# Picking a crystal by its net spin moment per atom from films that contain nickel

We search 8 films that contain nickel for one with a net spin moment per atom of 0.836 μB, allowing 0.040 μB either way. Each candidate is calculated on its own, with BLYP in SIESTA 5.4.2.

Here is the mean nearest-neighbour distance for each candidate, as found in earlier calculations:

\begin{tabular}{lrr}
\hline
candidate & film & mean nearest-neighbour distance (Å) \\
\hline
Ni2Au3(111) & 12 Å, Ni at the surface & 2.75 \\
CoNiPt(0001) & 12 Å, Pt at the surface & 2.45 \\
MnZnNi2(110) & 8 Å, Mn at the surface & 2.51 \\
ZnNi2Pt(110) & 8 Å, Pt at the surface & 2.53 \\
FeNiCu3(001) & 11 Å, Fe at the surface & 2.48 \\
FeCoNi(0001) & 12 Å, Fe at the surface & 2.45 \\
CoNi2(0001) & 12 Å, Ni at the surface & 2.45 \\
CoNiCu(0001) & 12 Å, Cu at the surface & 2.45 \\
\hline
\end{tabular}

Earlier results for films that contain nickel show that those with a larger mean nearest-neighbour distance mostly have a smaller net spin moment per atom. We use this to guide our choice. First we calculate Ni2Au3(111) and get a net spin moment per atom of 0.198 μB. Since the result is too low, the next candidate should have a smaller mean nearest-neighbour distance. We take ZnNi2Pt(110) (2.53 Å) and get 0.063 μB. The value for ZnNi2Pt(110) went the wrong way, even though its mean nearest-neighbour distance suggested otherwise. So the mean nearest-neighbour distance is not all that counts, and we continue. We are below the target, which points to a smaller mean nearest-neighbour distance. The next candidate is CoNiPt(0001), with a mean nearest-neighbour distance of 2.45 Å, and it gives 0.864 μB. This crystal matches the target of 0.836 μB, so we are done after three runs.